**TiAl3 (I4/mmm): the pressure that gives a chosen volume per atom**

For TiAl3 (I4/mmm), the pressure is sought at which the volume per atom equals 14.79 Å³ to within 0.05 Å³. The runs use rVV10 in VASP 6.6.1. Calculations can be done at 0, 3, 6 and 9 GPa and at no other setting.

At 0 GPa, the first run gives 15.85 Å³.
It is known that pressure lowers the volume per atom. With the current value too high, the search continues at 3 GPa, which yields 15.44 Å³.
A straight line through the two latest results crosses the target near 7.8 GPa. The closest available setting is 9 GPa, and it yields 14.76 Å³.
The result lies close enough to 14.79 Å³, so the search stops after three runs.